We look for a band gap of 0.29 eV, within 0.06 eV, among 13 crystals that contain antimony. Each candidate is calculated in turn with MS2 in GPAW.

Each candidate's mean atomic mass is known beforehand:

\begin{tabular}{lr}
\hline
candidate & mean atomic mass (u) \\
\hline
YSb (CsCl type) & 105.33 \\
Al3SbAs2 (I-4m2) & 58.76 \\
B4Sb2AsP (I-42m) & 49.08 \\
K3Sb (Fm-3m) & 59.76 \\
LuNiSb (half-Heusler) & 118.47 \\
B2SbP (P-4m2) & 43.59 \\
AlSb (zinc blende) & 74.37 \\
MgGeSbAs (I2\_12\_12\_1) & 73.40 \\
InAlSb2 (P3m1) & 96.33 \\
ScSb (rock salt) & 83.36 \\
ScNiSb (half-Heusler) & 75.14 \\
Rh2Sb (antifluorite) & 109.19 \\
BSb (zinc blende) & 66.28 \\
\hline
\end{tabular}

To choose among the candidates, we use what earlier results show for crystals that contain antimony: a higher mean atomic mass mostly comes with a smaller band gap.

The search begins with AlSb, whose band gap is 1.52 eV. Too high, so a higher mean atomic mass is wanted next. LuNiSb, with 118.47 u, gives 0.25 eV. So this crystal meets the target 0.29 eV, and no further candidates need to be checked.